### Tuning the in-plane stress of MoS2 (P6_3/mmc) by biaxial strain in the (0001) plane

The question is at which biaxial strain in the (0001) plane the in-plane stress of MoS2 (P6_3/mmc) comes to −6.41 GPa to within 0.60 GPa. It is answered by calculations with PBE+D3(BJ) in VASP 6.6.1. Calculations can be carried out at the following settings only: -2, -1, +1 and +2 %.

An initial run at −1 % returns −2.94 GPa. At this stage the result is too high, and more stretching needs more tensile stress. Setting −2 % is therefore run next. It gives −6.10 GPa. The value is within the tolerance, which ends the search after two runs.